**The pressure at which InAlN2 (R3m) attains a prescribed band gap**

Calculations with PBEsol in VASP are used to find the pressure at which the band gap of InAlN2 (R3m) matches 0.825 eV, with a tolerance of 0.005 eV. Runs were possible at 0, 1.5, 3 and 6 GPa only, and the discussion below is confined to these settings.

Beginning at 6 GPa, the first run returns 0.900 eV. The value obtained at the extreme setting used first is too high. This leaves only the settings on one side to be examined, beginning with 3 GPa, for which the calculation gives 0.857 eV. Since the direction was correct but the step too small, the search proceeds further, to 1.5 GPa, where the value is 0.834 eV. Proceeding in the same direction, as the last step was insufficient, the next run at 0 GPa yields 0.809 eV. A linear interpolation between the results for 0 GPa and 1.5 GPa suggests that the target of 0.825 eV would be reached at approximately 1.0 GPa. These two settings are neighbours, however, and neither yields a result within the tolerance, so the search ends without a match. The closer of them is 1.5 GPa, with 0.834 eV.

The runs described above are collected in the table below, in the order in which they were carried out.

```
pressure (GPa)  band gap (eV)
6                       0.900
3                       0.857
1.5                     0.834
0                       0.809
```